The target is a work function of 3.679 eV for Ta2N (P-31m). A deviation of up to 0.020 eV is acceptable. We change the thickness of a film with (10-10) faces and calculate with r2SCAN in the unnamed plane-wave code. All structures had been relaxed in advance. That relaxation used PBEsol, a different method. Only the following settings can be chosen for a run: 4.6, 9.1, 13.7 and 18.2 Å.

First we try 13.7 Å. We obtain 4.152 eV. This value is too high. One run does not tell us which way to go. So we make a second run at 4.6 Å, which gives 3.683 eV. That is what we wanted. The target of 3.679 eV is reached within the tolerance, and the search ends after two runs.